**The band gap of Si (diamond) as a function of biaxial strain in the plane normal to [111]**

To pin down the biaxial strain in the plane normal to [111] at which Si (diamond) had a band gap of 0.67 eV, within 0.01 eV, a series of r2SCAN runs was made in the unnamed plane-wave code. Only a fixed set of settings was available for the simulations: 0, +0.42, +0.83, +1.25, +1.67, +2.08 and +2.5 %.

The first run, at +1.25 %, gave 0.70 eV. The value was above the target, but one run gave no direction, so the next was made at +2.5 %, giving 0.62 eV. The last two runs, joined by a straight line, pointed to roughly +1.72 %. At +1.67 %, the closest setting on offer, the result was 0.67 eV. This matched 0.67 eV closely enough, and the search was complete.